## Screening crystals of space group P6_3/mmc that contain sulfur by density

Sought is a crystal among 11 crystals of space group P6_3/mmc that contain sulfur whose density lies within 0.20 g/cm³ of 11.78 g/cm³. Calculations use LDA in GPAW, one candidate after another.

The table gives the known mean atomic mass of the candidates:

```
candidate,mean atomic mass (u)
Hf2S,130
WS2,83
Cs2S,99
KNbS2,49
NaNbS2,45
NaS,28
NbS2,52
CuS,48
GaS,51
LiNbS2,41
TaS2,82
```

For crystals of space group P6_3/mmc that contain sulfur, earlier results suggest that a higher mean atomic mass mostly comes with a higher density. The candidates are picked with this in mind.

Starting with CuS, the result is 4.99 g/cm³. That is too low, so a crystal with a higher mean atomic mass comes next: Hf2S, with a mean atomic mass of 130 u. It gives 11.69 g/cm³. The search therefore ends here, after two runs, with the crystal that reaches 11.78 g/cm³.